This entry searches 14 crystals that contain iron for a net spin moment per atom of 1.2 μB, within 0.1 μB. Each candidate is calculated in turn with PBE in SIESTA 5.4.2. Before these calculations, each structure had been relaxed with LDA.

Below is the density of states near the Fermi level for every candidate. These values were calculated earlier.

| candidate | DOS within 0.2 eV of the Fermi level (states/eV per atom) |
|---|---|
| Fe2CoNi (Pmmm) | 1.16 |
| Li2InFeO4 (I-4m2) | 0.49 |
| FeCoNiPt (P4mm) | 1.02 |
| Mn2FeCo (Pmmm) | 1.19 |
| FeNi3 (Cu3Au type) | 0.69 |
| Fe3CoNiPt (P3m1) | 0.78 |
| LiFeS2 (P-3m1) | 0.83 |
| Fe3CoNiPd (P4mm) | 0.95 |
| FeNi (CsCl type) | 1.49 |
| FeCoNi4Pt2 (Pmmm) | 1.17 |
| BaLaFe2O6 (Fm-3m) | 0.31 |
| Fe2NiPdPt2 (Cm) | 0.86 |
| Ba2TaFeO6 (P4/mmm) | 0.25 |
| Fe3CoNiPt (P4mm) | 0.93 |

Within crystals that contain iron, the net spin moment per atom is mostly larger where the density of states near the Fermi level is higher. Earlier results show this trend. It guides which candidate comes next.

The first run is for Fe3CoNiPt (P3m1). Its net spin moment per atom is 1.7 μB. Above the target. The search turns to Li2InFeO4, whose density of states near the Fermi level is 0.49 states/eV per atom, a lower value. Its result is 0.5 μB. By a straight line through the last two results, the target lies at a density of states near the Fermi level of about 0.66 states/eV per atom. Among those not yet calculated, FeNi3 is closest, with 0.69 states/eV per atom. Its result is 1.2 μB. This crystal is the match. The search took three runs.